Here the density of Ge2Sn2Te3S (Cm) should come out at 5.838 g/cm³, within 0.020 g/cm³. The unknown is the biaxial strain in the (010) plane. We search for it with PBE runs in VASP 6.6.1. Calculations can be run at -2, -1, 0, +1 and +2 %, and at no other setting.

At 0 %, the starting point, the value is 5.758 g/cm³.

The result so far is too low. Physics gives a guide here: stretching a crystal usually lowers its density. Following it, we choose -2 % and obtain 5.934 g/cm³.

A straight line through the last two runs reaches the target at about -0.9 %. The nearest setting available is -1 %. It gives 5.845 g/cm³.

The target is met, so the search finishes.